The task is to find the pressure at which the lattice parameter a of SiC (P6_3mc) reaches 3.072 Å, within 0.003 Å, using PBEsol calculations in VASP 6.6.1. Runs are possible at 0, 3, 6 and 9 GPa only, so the answer has to be one of these settings.

The search begins at 6 GPa, with a result of 3.053 Å. With the value too low, the choice of the next setting follows from the fact that pressure usually shortens the lattice parameters. It is 0 GPa, with a result of 3.080 Å. From a linear estimate through the last two runs, the target lies near 1.8 GPa, so the next run is at 3 GPa, the closest setting available. It gives 3.066 Å. Since the target of 3.072 Å falls between the results for 0 GPa and 3 GPa, and no setting lies between these two, no run can meet the tolerance. Setting 3 GPa gives the closest value, 3.066 Å. Interpolating linearly, the target would be reached at about 1.7 GPa.